Among 10 crystals of three elements, the aim is a minimum direct gap of 3.09 eV within 0.20 eV. Candidates are calculated one after another with HSE06 in VASP 6.6.1. Before these calculations, all structures had been relaxed with r2SCAN. The mean atomic mass, already known, is listed for each candidate below.

| candidate | mean atomic mass (u) |
|---|---|
| ScBiO3 (P-3m1) | 60.4 |
| ZnPbP2 (P-4m2) | 83.6 |
| TaPO5 (C2/c) | 41.7 |
| ScAlO3 (P6_3/mmc) | 24.0 |
| LaNbO4 (P-4m2) | 49.3 |
| Y5GaN6 (P-6m2) | 49.9 |
| Al2GaP3 (P3m1) | 36.1 |
| Ba2AuSb (Heusler) | 148.3 |
| Al2BP3 (P3m1) | 26.3 |
| Al2PN (Pmc2_1) | 24.7 |

In earlier results for crystals of three elements, those with a higher mean atomic mass were mostly the ones with a smaller minimum direct gap. This is used to pick the next candidate. A first calculation, for LaNbO4, yields a minimum direct gap of 3.45 eV. This is too high, so a crystal with a higher mean atomic mass comes next: ScBiO3, whose mean atomic mass is 60.4 u. It gives 3.00 eV. The target of 3.09 eV is met within the tolerance by this crystal, and no further candidates are needed.